Among 11 crystals that contain silver, one is sought whose band gap equals 1.51 eV within 0.06 eV. Each candidate is calculated in turn with PBE in ABINIT. Before the search, the mean atomic mass of all candidates is known. The values are given below.

\begin{tabular}{lr}
\hline
candidate & mean atomic mass (u) \\
\hline
K3Cr2AgO8 (P-3m1) & 32.7 \\
TiGa2Ag (Heusler) & 73.8 \\
AlAgSeS (Cc) & 61.5 \\
V4AgBiO12 (P-1) & 39.6 \\
Ag2AuRu (Pmm2) & 128.4 \\
Ag3Sn (Pmmn) & 110.6 \\
InAgS2 (P-4m2) & 71.7 \\
Ag2I3 (R-3c) & 119.3 \\
Ag2Si2O5 (P2) & 39.1 \\
AgCl (rock salt) & 71.7 \\
AgGaS2 (R3m) & 60.4 \\
\hline
\end{tabular}

Earlier results for crystals that contain silver show that those with a higher mean atomic mass mostly have a smaller band gap. This guides the choice of candidates.

1. The search begins with Ag3Sn, and the calculation gives 0.00 eV.
2. This is too low, so the next candidate should have a lower mean atomic mass: V4AgBiO12, with 39.6 u. It gives 1.53 eV.

That result is within the tolerance, so this is the crystal that was sought.